The task: find the biaxial strain in the (001) plane at which CuAg2Sn (Pmn2_1) has a mean nearest-neighbour distance of 2.811 Å, within 0.002 Å. We use PET-MAD-S 1.6 in UPET for each run. Only a fixed set of settings can be run: -3.6, -2.4, -1.2 and 0 %.

We start at 0 %. The result is 2.825 Å. With the value too high, we look to what we know: stretching a crystal usually moves its atoms apart. This points to -1.2 %, which gives 2.812 Å. The search ends here, after two runs, since this result meets the target within the tolerance.